Searching films with (001) faces that contain oxygen for a chosen electron affinity

The target is an electron affinity of 4.7 eV, with a tolerance of 0.1 eV. There are 11 films with (001) faces that contain oxygen to choose from. We calculate them one at a time, with PBE in VASP. Keep in mind how the structures were prepared. They were relaxed earlier with PBEsol.

The next table shows one known value per candidate. It is the band gap, taken from earlier calculations.

```
candidate,crystal structure,film,band gap (eV)
GeSnO4(001),–,"8 Å, O at the surface",1.01
MoPbO4(001),I4_1/a,12.0 Å,2.53
SnSO(001),P2_13,5.7 Å,0.58
LaNbO4(001),I4_1/a,11.5 Å,3.91
TiO2(001),I4_1/amd,9.6 Å,1.46
HfSO(001),P2_13,5.6 Å,2.64
SiGeN2O(001),P2_1,4.8 Å,2.51
ZrHfO4(001),P2_1/c,10.7 Å,3.60
TiSiO4(001),P2_1,4.8 Å,0.92
Ge2SnO6(001),C2/c,5.3 Å,1.29
Hf3Ta2O10(001),–,"8 Å, Ta at the surface",0.16
```

Here is a useful pattern from earlier results. Among films with (001) faces that contain oxygen, the electron affinity is mostly smaller when the band gap is larger. This guides the search. Our first choice is LaNbO4(001). For it we obtain 2.9 eV. The value lies below the target. The next candidate should have a smaller band gap. SiGeN2O(001) has 2.51 eV, and it gives 4.0 eV. By a straight line through the last two points, the target lies near 1.62 eV in band gap. TiO2(001) (1.46 eV) is nearest and gives 4.7 eV. Here we have found the crystal we were looking for. No more candidates need checking.